## Biaxial strain in the (001) plane needed to reach a target strain normal to the plane for CoNiSiGe (P2_1)

Sought here is the biaxial strain in the (001) plane that gives CoNiSiGe (P2_1) a strain normal to the plane of 2.562 % within 0.200 %. The values come from PBE in VASP. At settings other than -2, -1, +1 and +2 %, no runs can be done.

The search begins at +2 %, with a result of -1.972 %. Next is +1 %, chosen because a crystal that is stretched in a plane usually gets thinner across it and the value so far is too low. It gives -1.043 %. From the last two results, a straight line suggests roughly -2.9 %. The nearest choice is -2 %, which gives 2.426 %. This falls within the tolerance, so the search for 2.562 % ends with three runs.

Run log, in chronological order:

| strain (%) | normal strain (%) |
|---|---|
| 2 | -1.972 |
| 1 | -1.043 |
| -2 | 2.426 |